This page follows a search among 10 crystals that contain sulfur for an effective electron mass of 0.10 mₑ, within 0.01 mₑ. Each candidate gets its own PBEsol+D3 calculation in GPAW 26.7.0. We take the structures from an earlier relaxation with r2SCAN.

The following table gives the minimum direct gap of the candidates, taken from earlier calculations.

| candidate | minimum direct gap (eV) |
|---|---|
| Be2AlCuS4 (I-42m) | 2.5 |
| AlAgSeS (I2_12_12_1) | 1.5 |
| Zn2CdHgS4 (P3m1) | 0.6 |
| Zn5Cd3S8 (P3m1) | 1.1 |
| Al2CdS4 (I-4) | 2.8 |
| Be2GaCuS4 (I-42m) | 2.3 |
| ZnCdSeS (P3m1) | 0.7 |
| Na2HgS2 (I4/mmm) | 1.8 |
| Be2InCuS4 (I-42m) | 1.5 |
| Zn3BeS4 (P3m1) | 2.5 |

Earlier results for crystals that contain sulfur suggest a rule of thumb. If the minimum direct gap is larger, the effective electron mass is mostly larger as well, and this steers the search.

We start with Be2AlCuS4, which gives 0.38 mₑ. The result is too high. Next comes Zn2CdHgS4, whose minimum direct gap is smaller at 0.6 eV, and it yields 0.10 mₑ. This is the crystal we look for, and no further candidates are needed.